This section finds the pressure that gives AlRuBi2O6 (Fm-3m) a volume per atom of 10.965 Å³, within 0.020 Å³. All runs used PBEsol as implemented in GPAW. Only 0, 2, 4, 6 and 8 GPa are available as settings for the runs.

The run at 0 GPa gives 11.370 Å³. The current result is too high. Because pressure lowers the volume per atom, the search moved to 2 GPa, which gave 11.261 Å³. A straight line through the last two runs reaches the target at about 7.4 GPa. The nearest available setting is 8 GPa, which gives 10.964 Å³. This is within the tolerance, and the search ends.